Goal: find the pressure at which the band gap of Ta2O5 (C2/c) equals 3.60 eV to within 0.01 eV. Method: r2SCAN+rVV10 calculations in VASP. Before these calculations, the structures had been relaxed with r2SCAN, which is a different method. The available settings are 0, 2, 4 and 6 GPa. Values between them cannot be run.

The first setting tried is 4 GPa, which gives 3.69 eV. The result is too high, and one point does not give a direction. A second run at 6 GPa gives 3.73 eV. The linear estimate from the last two runs is about -0.5 GPa. At 0 GPa, the nearest available setting, the result is 3.60 eV. This is within the tolerance, so the search ends.